# A search of crystals of space group P4/mbm for a given transverse speed of sound

Among 10 crystals of space group P4/mbm, one with a transverse speed of sound of 1.576 km/s, within 0.100 km/s, is sought. Calculations use MACE-MPA-0 in MACE, one candidate per run. The table lists the mean nearest-neighbour distance of every candidate, taken from earlier calculations.

| candidate | mean nearest-neighbour distance (Å) |
|---|---|
| NaSbO3 | 2.09 |
| SrZrO3 | 2.22 |
| La2Cu2Ag | 2.84 |
| Sr2TiRuO6 | 2.11 |
| SrHfO3 | 2.20 |
| ScAlO3 | 1.93 |
| NbRuPb2O6 | 2.12 |
| Nb2MnB2 | 2.16 |
| MnCr2B2 | 2.04 |
| HfPbO3 | 2.21 |

In earlier results for crystals of space group P4/mbm, the mean nearest-neighbour distance and the transverse speed of sound mostly move in opposite directions. A candidate with a larger mean nearest-neighbour distance is therefore expected to have a lower transverse speed of sound.

1. First run: MnCr2B2, giving 5.255 km/s.
2. The result is above target. Next is La2Cu2Ag, with a larger mean nearest-neighbour distance of 2.84 Å, giving 1.625 km/s.

That meets the target within the tolerance. This crystal is the one sought, and the search ends here.